## Target minimum direct gap within crystals that contain aluminium

The task is to find, among 12 crystals that contain aluminium, one whose minimum direct gap is 1.27 eV within 0.10 eV. Calculations use PBE in the unnamed code, one crystal at a time. Candidates and their mean nearest-neighbour distance, known from earlier calculations:

| candidate | structure | mean nearest-neighbour distance (Å) |
|---|---|---|
| Sc4AlInN6 | C2/m | 2.194 |
| AlGaSb4N6 | Cm | 1.994 |
| K2NaAlAs2 | Ibam | 2.891 |
| Al4SbAs2P | R3m | 2.472 |
| Y2Sc3Al2InN8 | Pmm2 | 2.201 |
| Y2Sc3AlN6 | C2/m | 2.220 |
| YScAl2O6 | Imm2 | 1.952 |
| ScAlO3 | cubic perovskite | 1.973 |
| Cs2AlCuCl6 | Fm-3m | 2.655 |
| Al2O3 | Fdd2 | 1.823 |
| ScAlGa2N4 | P-42m | 1.958 |
| AlGa2N3 | C2/m | 2.082 |

The choice is guided by earlier results for crystals that contain aluminium: where the mean nearest-neighbour distance is larger, the minimum direct gap is mostly smaller.

Calculated first, Sc4AlInN6 has a minimum direct gap of 1.14 eV. That is too low, so a crystal with a smaller mean nearest-neighbour distance is next: AlGa2N3, at 2.082 Å. It gives 0.74 eV. Against the rule of thumb, AlGa2N3 moved the result away from the target, so mean nearest-neighbour distance alone does not decide. The search continues. To bring the value up, YScAl2O6 follows, whose mean nearest-neighbour distance of 1.952 Å is smaller. Result: 3.84 eV. On a straight line through the last two points, the target lies near a mean nearest-neighbour distance of 2.060 Å. AlGaSb4N6 (1.994 Å) is nearest and yields 1.24 eV. That matches the target of 1.27 eV, so this is the crystal sought. The search ends after four runs.